## Search among crystals that contain chromium for a chosen Debye temperature

Among 16 crystals that contain chromium, one is sought whose Debye temperature lies within 20.0 K of 546.0 K. Candidates are calculated one after the other, using PET-OMat-S in UPET. The table below gives the known mean atomic mass of every candidate.

| candidate | structure | mean atomic mass (u) |
|---|---|---|
| Hf2Cr3N5 | I4/mmm | 58 |
| Cr3Sn | P6_3/mmc | 69 |
| TaCrP2 | Imm2 | 74 |
| VCrAs2 | P-3m1 | 63 |
| CrFe10W | Cm | 66 |
| Zr4NbCrN6 | P-3m1 | 49 |
| MnCrP2 | P-3m1 | 42 |
| Sr2MnCrO6 | P4/mmm | 38 |
| V2CrRh5 | Cm | 84 |
| VCr4N5 | R-3m | 33 |
| CrCo2CuO4 | C2/m | 37 |
| NbCrN2 | P-6m2 | 43 |
| Cr6AlSiC4 | P-6m2 | 35 |
| Cr4GaTlC2 | P-6m2 | 63 |
| CrCoSb4 | P2/m | 100 |
| CrHSe2 | Cmcm | 53 |

For crystals that contain chromium, the Debye temperature mostly falls as the mean atomic mass rises. Earlier results show this. The choice of the next candidate follows it.

Starting with CrHSe2 gives 269.7 K. Too low. Cr6AlSiC4 is chosen next for its lower mean atomic mass of 35 u. The result is 694.4 K. The last two points, joined by a straight line, reach the target near a mean atomic mass of 41 u. MnCrP2 is the nearest candidate left (42 u). It gives 559.4 K. This crystal is the match. The search took three runs.